Aim: find the shear strain between [100] and [001] at which Pt2Si (I4/mmm) has a maximum zone-centre phonon frequency without LO shift of 343 cm⁻¹, within 1 cm⁻¹. Calculations with r2SCAN in the unnamed plane-wave code. Settings that can be run are limited to 0, +1.12, +2.25 and +3.38 %.

Initial setting 0 %. Result: 333 cm⁻¹. The starting setting was the end of the available range, and its value was too low. The search can move in one direction only. Next: +2.25 %, giving 343 cm⁻¹. That meets the target 343 cm⁻¹ within tolerance. Search stopped after two runs.